We look for the shear strain between [0001] and [11-20] that brings the mean nearest-neighbour distance of MgZn4O5 (R-3m) to 2.1518 Å, allowing a deviation of 0.0020 Å. The runs are SevenNet-l3i5 calculations carried out in SevenNet. Here the available settings are 0, +1.12, +2.25 and +3.38 %, and results exist for no others.

Starting at +1.12 %, the result is 2.1465 Å. This is too low, and with a single run it is not clear which way to go, so a second run is made at 0 %. It gives 2.1549 Å. Although 2.1518 Å falls between the results for the neighbouring settings 0 % and +1.12 %, neither of them comes within the tolerance, so the search ends without a match. Of the two, 0 % comes closest with 2.1549 Å, and interpolating linearly between them puts the target near +0.4 %.